The task was to determine at which strain along [0001] under uniaxial stress ScAl2BiO6 (R3) has a minimum direct gap of 3.16 eV to within 0.01 eV. I answered it with PBE runs in VASP. I can only run calculations at the following settings: -1.6, -0.8, 0, +0.8 and +1.6 %.

I began with a run at +0.8 %, which gave 3.12 eV. The value is below the target. To find the direction, I tried 0 %, which gave 3.07 eV. From a straight line through the last two runs I expected the target near +1.44 %. The run at +1.6 %, the nearest setting, gave 3.16 eV. The result lies within the tolerance of the target, so no further runs are needed.